At which biaxial strain in the (111) plane does the Debye temperature of ZnO (zinc blende) come to 402.3 K, within 0.9 K? The search answers this with PBEsol calculations in Quantum ESPRESSO 7.5. Calculations are available only at 0, +1, +2 and +3 %.

At 0 %, the first run gives 384.4 K. A value that is too low came from the first run. That run used a setting at the end of the range. The remaining candidates all lie on one side. +1 % comes next. The result is 391.2 K. A linear estimate from the last two runs puts the target near +2.6 %. The closest setting that can be used is +3 %. The run there gives 402.4 K. The tolerance is met. The search took three runs in total.